**Screening films with (11-20) faces for a target ionisation energy**

There are 9 films with (11-20) faces to choose from. The aim is an ionisation energy of 4.91 eV, within 0.07 eV. Candidates are calculated one after the other with PBE in VASP.

The following table lists the band gap of the candidates. Each value is taken from earlier calculations.

```
candidate,crystal structure,film,band gap (eV)
Pb3Se2S(11-20),P-3m1,4.3 Å,1.639
InAs(11-20),wurtzite,8.7 Å,1.000
AlGaAg2O4(11-20),P-3m1,6.0 Å,1.264
RbLaCl4(11-20),R-3m,7.6 Å,3.919
Si3PbC4(11-20),P3m1,6.5 Å,0.360
Sc3Al2BN6(11-20),–,"9 Å, B at the surface",0.809
InCuO2(11-20),R-3m,8.4 Å,0.206
CsNaF2(11-20),R-3m,3.8 Å,4.662
NaLiAl2S4(11-20),P3m1,3.8 Å,3.119
```

Earlier results for films with (11-20) faces help here. In them, band gap and ionisation energy mostly increase together. The choice of candidate follows from this.

The first candidate is Sc3Al2BN6(11-20). Its ionisation energy comes out at 3.66 eV. Since the result is too low, the next candidate has a larger band gap. It is NaLiAl2S4(11-20), whose band gap is 3.119 eV. The calculation gives 6.09 eV. Drawing a straight line through the two latest results gives a band gap of about 1.997 eV. The nearest candidate left is Pb3Se2S(11-20), with a band gap of 1.639 eV. Its result is 4.81 eV. The closest result of the search was 4.81 eV, found for Pb3Se2S(11-20). By the guiding rule and the values obtained, the wanted band gap lies between 1.639 eV and 3.119 eV. None of the untried candidates reaches that range. The search ends at this point.